Finding the strain along [100] under uniaxial stress that sets the band gap of TaTlS3 (Pnma)

This search looks for the strain along [100] under uniaxial stress at which TaTlS3 (Pnma) has a band gap of 0.764 eV, within 0.005 eV. Each run uses r2SCAN in VASP 6.6.1. Runs are available only at 0, +0.75, +1.5 and +2.25 %.

The search starts at 0 %. The result is 0.736 eV. The starting setting was the most extreme one available. Its value fell short of the target. Settings on the far side do not exist, so the search moved the other way. With +1.5 %, the value is 0.798 eV. The last two runs, joined by a straight line, point to about +0.68 %. The next run is at +0.75 %, the nearest setting. It gives 0.766 eV. The search finished after three runs. The last result is within the tolerance.